Task: find the thickness of a film with (001) faces at which the density of states near the Fermi level of NbSi2 (I4/mmm) reaches 0.768 states/eV per atom, within 0.020 states/eV per atom. Calculations with PBEsol in Quantum ESPRESSO 7.5 answer this. Runs are possible only at 4.1, 8.2, 12.3 and 16.4 Å.

The first run, at 16.4 Å, gives 0.325 states/eV per atom. Run one took an extreme setting and fell short. Settings on one side are all that is left. Trying 12.3 Å gives 0.359 states/eV per atom.

The change helped but did not suffice. At 8.2 Å, further along, the value is 0.373 states/eV per atom. Going the same way, the search continues at 4.1 Å. Result: 0.766 states/eV per atom. Close enough to 0.768 states/eV per atom. The search stops after four runs.